The electron affinity across films that contain sulfur and how to hit a target

Using VASP with r2SCAN, we calculate the electron affinity of 11 films that contain sulfur one at a time until one comes within 0.08 eV of 4.76 eV.

The band gap of every candidate is already known from earlier calculations. The table below collects these values.

| candidate | crystal structure | film | band gap (eV) |
|---|---|---|---|
| Zn2BeSeS2(11-20) | P3m1 | 3.7 Å | 3.765 |
| ThSO(100) | P4/nmm | 9.8 Å | 2.330 |
| MgCd2S3(010) | Imm2 | 18.4 Å | 2.377 |
| GaInTeS2(010) | Imm2 | 7.5 Å | 2.274 |
| CaSO4(001) | Cmcm | 14.0 Å | 6.381 |
| InTlS2(100) | I4/mcm | 15.5 Å | 1.387 |
| MgNb2S4(100) | Pnnm | 5.7 Å | 0.472 |
| InCdSbS(11-20) | R3m | 8.8 Å | 1.512 |
| MgZn4S5(100) | Imm2 | 5.7 Å | 3.088 |
| Pb7SeS6(110) | C2/m | 8.3 Å | 1.436 |
| PtS(101) | P4_2/mmc | 9.0 Å | 0.552 |

The choice is guided by earlier results for films that contain sulfur: those whose band gap is larger mostly have an electron affinity that is smaller. First up is MgCd2S3(010), which gives 4.16 eV. Too low, so a smaller band gap is called for. The next choice is InTlS2(100), at 1.387 eV, and it yields 4.72 eV. This crystal fits the target of 4.76 eV, which ends the search.